At what biaxial strain in the (0001) plane does the density of GaInP2 (R3m) reach 4.43 g/cm³, within 0.01 g/cm³? Calculations with PET-OMAD-S in UPET answer this. No setting other than -2, -1, 0, +1 and +2 % is open for a run.

First run: 4.56 g/cm³ at −1 %. The value so far is too high. It is known that stretching a crystal usually lowers its density. The next setting is therefore 0 %. It gives 4.50 g/cm³. By a straight line through the last two results, the target lies at about +1.2 %. +1 % is the nearest setting that can be used. It gives 4.43 g/cm³. That is within the allowed distance from 4.43 g/cm³. The search is complete.